I searched for the pressure that gives Y2AlBN4 (Cm) a mean nearest-neighbour distance of 1.7949 Å, accepting a deviation of 0.0007 Å. All runs used MACE-MPA-0 with MACE. Please keep in mind that only 0, 2.5, 5, 7.5 and 10 GPa can be computed. Intermediate settings are not accessible.

At 0 GPa, the calculation gives 1.8029 Å. At this point the result is too high. It is known that pressure usually brings the atoms closer together, so the search moves to 2.5 GPa. This gives 1.7993 Å. Linearly, the target would be reached at about 5.6 GPa. The nearest setting available is 5 GPa, and it yields 1.7952 Å. This lies within the tolerance, so the search ends here.